Sequential PBE+D3(BJ) calculations in VASP are used to identify, among 15 point defects in crystals that contain sulfur, a crystal with a change in volume per atom of −0.573 % within 0.100 %. Previously calculated distances to the site's neighbours for all candidates are as follows.

<table>
<tr><th>candidate</th><th>crystal structure</th><th>defect</th><th>mean distance to neighbours (Å)</th></tr>
<tr><td>MoS2</td><td>P6_3/mmc</td><td>Cl-doped, +1.5% biaxial strain in the (0001) plane, cell of 24 atoms</td><td>2.5208</td></tr>
<tr><td>Hf4Te3Se3S2</td><td>P3m1</td><td>Zr-doped, cell of 36 atoms</td><td>2.7793</td></tr>
<tr><td>Zr2Te2SeS</td><td>P3m1</td><td>As-doped, cell of 24 atoms</td><td>2.6211</td></tr>
<tr><td>ReMoSeS3</td><td>P3m1</td><td>Sb-doped, −3% biaxial strain in the (0001) plane, cell of 24 atoms</td><td>2.8134</td></tr>
<tr><td>NbSbS4</td><td>P-6m2</td><td>25% W</td><td>2.4431</td></tr>
<tr><td>Ga4Te2SeS</td><td>P3m1</td><td>4.17% Si</td><td>2.5419</td></tr>
<tr><td>TaWS4</td><td>P-3m1</td><td>Sc-doped, cell of 36 atoms</td><td>2.5164</td></tr>
<tr><td>Sn4SeS7</td><td>Cm</td><td>Br-doped, cell of 24 atoms</td><td>2.8665</td></tr>
<tr><td>ZrSnSe2S2</td><td>P2/m</td><td>25% Cl, +3% biaxial strain in the (100) plane</td><td>2.7855</td></tr>
<tr><td>WSeS</td><td>P6_3mc</td><td>P-doped, cell of 24 atoms</td><td>2.4122</td></tr>
<tr><td>Hg3TeS2</td><td>C2</td><td>Br-doped, cell of 24 atoms</td><td>2.8296</td></tr>
<tr><td>NbWSe2S2</td><td>P3m1</td><td>In-doped, cell of 24 atoms</td><td>2.6390</td></tr>
<tr><td>NbWSeS3</td><td>P3m1</td><td>8.33% Br</td><td>2.5970</td></tr>
<tr><td>TiSeS</td><td>P3m1</td><td>Te-doped, cell of 27 atoms</td><td>2.7582</td></tr>
<tr><td>MoSeS</td><td>P3m1</td><td>25% Br</td><td>2.6886</td></tr>
</table>

Among point defects in crystals that contain sulfur, previous calculations indicate that those with a larger distance to the site's neighbours mostly have a larger change in volume per atom, which is used to select the next candidate. For In-doped NbWSe2S2, the first candidate, the calculated change in volume per atom is 2.185 %. The next candidate, NbSbS4 with 25% W, has a smaller distance to the site's neighbours of 2.4431 Å, chosen because the last result was too high. Its result is −0.590 %. With this result, the crystal matching the target of −0.573 % is found.